One of 13 crystals that contain yttrium with a volume per atom of 20.48 Å³, within a tolerance of 0.90 Å³, is sought. The candidates are calculated in turn with PBE, using SIESTA.

The table below lists the known mean atomic mass of each candidate.

| candidate | mean atomic mass (u) |
|---|---|
| YAg2Te2F (Cmmm) | 96.47 |
| YTaW3Mo (R3m) | 152.89 |
| YNi (Pnma) | 73.80 |
| YNiC2 (Amm2) | 42.91 |
| Y4Hf3SnO14 (R-3m) | 56.08 |
| La2YScO6 (P3m1) | 50.77 |
| LuYAuOs (F-43m) | 162.77 |
| YCd4BiO4 (P4/mmm) | 81.15 |
| LaY2 (P-6m2) | 105.57 |
| Cs2YAgBr6 (Fm-3m) | 94.20 |
| Y4MnFe3Si4 (P-4m2) | 57.54 |
| YSc2InN4 (Cmme) | 43.71 |
| YSc2InN4 (Cccm) | 43.71 |

Among crystals that contain yttrium, earlier results indicate that the volume per atom is mostly larger where the mean atomic mass is higher. The candidates are selected with this in mind.

The calculation is first performed for YTaW3Mo, yielding a volume per atom of 18.71 Å³.

Since the value falls short of the target, a candidate with a higher mean atomic mass is chosen, namely LuYAuOs (162.77 u). The calculation yields 20.61 Å³.

Since this value lies within the tolerance, the crystal is identified as the one that was sought, two runs having been made in all.